**Selection of a crystal by electronic permittivity from crystals of space group P-4m2**

Which of 11 crystals of space group P-4m2 has an electronic permittivity of 16.9, within 0.2? We calculated the electronic permittivity with r2SCAN in the unnamed plane-wave code, one candidate at a time.

For each candidate, the band gap is already available from earlier calculations and is given in the table below.

| candidate | band gap (eV) |
|---|---|
| ZrHfO4 | 4.852 |
| Al2Ga2As3P | 1.587 |
| Ba2CdSe2F2 | 2.390 |
| Sc3AgAs2Se2 | 1.347 |
| Ca2CdSe2F2 | 2.493 |
| InAlN2 | 1.537 |
| Sr2CdSe2F2 | 2.446 |
| Zn2TeS | 1.417 |
| MgZnO2 | 2.516 |
| Ag2BrCl | 1.579 |
| ZrTiCo2P2 | 1.286 |

Among crystals of space group P-4m2, a larger band gap has mostly been found together with a lower electronic permittivity in earlier results, and the selection of candidates was guided accordingly.

For ZrHfO4, the first candidate, the calculation yields 4.9. Since the result is too low, Al2Ga2As3P, whose band gap is smaller at 1.587 eV, was calculated next, giving 9.4. With the value below the target, the search moved to ZrTiCo2P2, a crystal with a smaller band gap (1.286 eV), which gives 16.9. The result lies within the tolerance, and this crystal is therefore the one sought.